# Identification of a crystal with a given volume per atom among crystals of space group Pm

It was to be determined which of 11 crystals of space group Pm has a volume per atom of 13.76 Å³ within 0.70 Å³. Candidates were calculated one after the other using GPAW at the PBE level. The mean atomic mass was available for every candidate in advance and is tabulated below.

| candidate | mean atomic mass (u) |
|---|---|
| TiTaNb2O8 | 45 |
| Pd4Si3Ge | 73 |
| AlGaIn2Sb2As2 | 90 |
| TaSbSe5 | 100 |
| BeGeAsP | 47 |
| TiCo2PtSi4 | 59 |
| CoGeSnO4 | 45 |
| Si4GeC3 | 28 |
| Zr3NbSi2Ge2 | 71 |
| Pt2Te2SeS | 126 |
| In2BSb2As | 93 |

In earlier results for crystals of space group Pm, candidates with a higher mean atomic mass mostly showed a larger volume per atom as well. The search is directed accordingly.

The calculations began with Zr3NbSi2Ge2, whose volume per atom came out as 17.74 Å³.

Since the last result was too high, a candidate with a lower mean atomic mass was taken. For TiCo2PtSi4 (59 u), 13.71 Å³ was obtained.

The target of 13.76 Å³ is thus met within the tolerance, and the search is concluded after two runs.